The aim is to find the biaxial strain in the (010) plane at which Fe3Co8Pd (P2/m) has a mean nearest-neighbour distance of 2.456 Å, to within 0.001 Å. The runs use PBEsol in VASP 6.6.1. Only the settings -2, -1, 0, +1 and +2 % are available, so the search is limited to these values.

At 0 %, the first result is 2.439 Å.

Because stretching a crystal usually moves its atoms apart and the current value is too low, the next setting to try is +1 %. This yields 2.456 Å.

The value lies within the tolerance of the target, so no further runs are needed.